In this section, the strain along [100] under uniaxial stress was sought at which the volume per atom of Ca2TaAlO6 (I4/m) reached 10.61 Å³ to within 0.01 Å³. The runs were made with LDA in VASP 6.6.1. Only the settings -3, -2, -1 and 0 % were open to calculation.

The value obtained in the first run, at 0 %, was 10.78 Å³. The value obtained so far was too high. Since stretching a crystal usually gives it more volume, the next run used -2 %, which gave 10.67 Å³. A straight line through the last two runs reached the target at about -3.1 %. The nearest available setting was -3 %, which gave 10.62 Å³. With this value inside the tolerance, the search was complete after three runs.